### Finding the biaxial strain in the (001) plane that gives Ge (diamond) the wanted volume per atom

Problem: at which biaxial strain in the (001) plane does the volume per atom of Ge (diamond) reach 23.22 Å³, to within 0.04 Å³? We answer this with PBEsol calculations in Quantum ESPRESSO 7.5. Keep in mind that calculations are available only at -1.5, -0.75, 0, +0.75 and +1.5 %, so the answer has to be one of these settings.

The first run, at 0 %, gives 22.80 Å³. So far the result is too low. Recall that stretching a crystal usually gives it more volume. Following that, we try +1.5 % next and obtain 23.22 Å³. That is within the tolerance, which ends the search after two runs.